Which of 8 crystals of space group I4/mmm has a minimum optical phonon frequency of 147.10 cm⁻¹, within 6.00 cm⁻¹? The minimum optical phonon frequency is calculated for one candidate at a time, with PBE+D3(BJ) in GPAW 26.7.0.

Below, the mean atomic mass, already known for every candidate, is listed.

```
candidate  mean atomic mass (u)
WGe2                        110
WAs2                        111
PtAs2                       115
WP2                          82
CuBi2                       161
PtPb2                       203
WSi2                         80
Ca2ZnAs2                     59
```

For crystals of space group I4/mmm, earlier results indicate that the minimum optical phonon frequency mostly falls as the mean atomic mass rises. Candidates were therefore chosen on this basis. The first candidate is WP2, and its minimum optical phonon frequency comes out as 179.32 cm⁻¹. The last value lies above the target. Moving to a higher mean atomic mass, WGe2 (110 u) is calculated, and 175.21 cm⁻¹ is obtained. A crystal with a higher mean atomic mass is required, as the last value is too high. PtAs2, whose mean atomic mass is 115 u, yields 31.50 cm⁻¹. Since the value is too low, a candidate with a lower mean atomic mass is chosen. WAs2 (111 u) gives 143.18 cm⁻¹. The target 147.10 cm⁻¹ is thereby met, so this crystal was taken as the one looked for.